For AlAgS2 (P3m1), the share of Al replaced by Ga is to be found at which the transverse speed of sound comes to 2.149 km/s, with a tolerance of 0.030 km/s. The runs are done with PBEsol in VASP. The runs are restricted to 0, 33.3, 66.7 and 100 %.

The first run is made at 33.3 %, and 2.590 km/s is obtained. This lies above the target. To see which way to go, a second run is made at 0 %, which gives 2.764 km/s. The search is turned around to 66.7 %, on the other side. This gives 2.374 km/s. The direction was right, but the step was too short. A run further on, at 100 %, gives 2.154 km/s. This result is accepted, as it falls within the tolerance of the target. The search required four runs.